### Finding the strain along [001] under uniaxial stress that sets the volume per atom of TiSiO4 (P2)

At which strain along [001] under uniaxial stress does the volume per atom of TiSiO4 (P2) reach 16.292 Å³, within 0.040 Å³? We answer this with PBEsol calculations in VASP 6.6.1. Calculations exist for -3, -1.5, 0, +1.5 and +3 % and for no other settings.

The first run, at -3 %, gives 15.519 Å³. The current value is too low, and stretching a crystal usually gives it more volume. We therefore try -1.5 % and get 15.741 Å³.

That is closer, but not there yet. Going further, to 0 %, gives 15.950 Å³. From the last two runs, a straight line hits the target at roughly +2.5 %. At +3 %, the closest setting, the result is 16.319 Å³. That is close enough to 16.292 Å³. The search stops after four runs.